Which of 13 crystals of space group P-3m1 that contain ruthenium has a density of 18.43 g/cm³, within 0.50 g/cm³? The density is calculated with PBE in the unnamed code, one candidate at a time.

Below, the known mean atomic mass of each candidate is listed:

| candidate | mean atomic mass (u) |
|---|---|
| Cs2Zr2Ru | 109.9 |
| Cu6Ru | 68.9 |
| Ir5Ru | 177.0 |
| Al3Co2Ru | 50.0 |
| Ru3B2 | 65.0 |
| IrRu2 | 131.5 |
| Ca2RuO3 | 38.2 |
| Al3CoRu2 | 57.0 |
| Ir2Ru | 161.8 |
| Ti2RuC3 | 38.8 |
| Ru2Mo | 99.4 |
| Ru3C2 | 65.4 |
| Ru2C3 | 47.6 |

To pick the next candidate, we use a trend seen in earlier results for crystals of space group P-3m1 that contain ruthenium: a higher mean atomic mass mostly comes with a higher density. First, Ru3C2 is calculated, giving 9.70 g/cm³. Since the result is too low, we pick a crystal with a higher mean atomic mass, namely Ir2Ru (161.8 u), and get 18.77 g/cm³. Here the search ends, since this is the crystal we wanted.